Which of 10 point defects in crystals that contain tin has a change in volume per atom of 1.84 %, within 0.09 %? To find out, we calculate the change in volume per atom with PBE+D3(BJ) in the unnamed code for one candidate after another. Earlier calculations provide the distance to the site's neighbours for all candidates. They are collected here.

```json
[
  {"candidate": "ZrTi2SnTe8", "crystal structure": "P2/m", "defect": "In-doped, cell of 48 atoms", "mean distance to neighbours (Å)": 2.9623},
  {"candidate": "HfSnS4", "crystal structure": "P-3m1", "defect": "Bi-doped, cell of 24 atoms", "mean distance to neighbours (Å)": 2.6981},
  {"candidate": "Ti2SnS6", "crystal structure": "P-3m1", "defect": "16.7% Bi", "mean distance to neighbours (Å)": 3.0414},
  {"candidate": "TiSnSe3S", "crystal structure": "Pm", "defect": "12.5% Sc", "mean distance to neighbours (Å)": 2.6593},
  {"candidate": "Sn4Te3Se2S3", "crystal structure": "Pm", "defect": "Br-doped, cell of 24 atoms", "mean distance to neighbours (Å)": 2.9426},
  {"candidate": "TaSnSe2S2", "crystal structure": "Pm", "defect": "Cl-doped, cell of 24 atoms", "mean distance to neighbours (Å)": 2.7696},
  {"candidate": "VSnS4", "crystal structure": "P2/m", "defect": "Sb-doped, cell of 24 atoms", "mean distance to neighbours (Å)": 2.5662},
  {"candidate": "ReSnS4", "crystal structure": "P-6m2", "defect": "As-doped, cell of 24 atoms", "mean distance to neighbours (Å)": 2.6052},
  {"candidate": "SnO", "crystal structure": "P4/nmm", "defect": "Al-doped, −0.75% biaxial strain in the (001) plane, cell of 32 atoms", "mean distance to neighbours (Å)": 1.8294},
  {"candidate": "TiSn3Se4S4", "crystal structure": "P3m1", "defect": "Zr-doped, cell of 48 atoms", "mean distance to neighbours (Å)": 2.6423}
]
```

For point defects in crystals that contain tin, earlier results suggest that a larger distance to the site's neighbours usually comes with a larger change in volume per atom, and the search follows this.

For the first candidate, Al-doped SnO, the change in volume per atom comes out as −1.89 %.

Since the value falls short of the target, Sb-doped VSnS4 was taken next because of its larger distance to the site's neighbours of 2.5662 Å. The result is 0.38 %.

From a linear estimate based on the last two results, the target should lie at a distance to the site's neighbours of roughly 3.0401 Å. We take Ti2SnS6 with 16.7% Bi, whose distance to the site's neighbours of 3.0414 Å is nearest, and get 6.33 %.

A straight line through the last two results puts the target at a distance to the site's neighbours of about 2.6828 Å. Of the remaining candidates, Bi-doped HfSnS4 comes nearest (2.6981 Å), and it gives 1.83 %.

This is the crystal we were looking for, and the search ends here.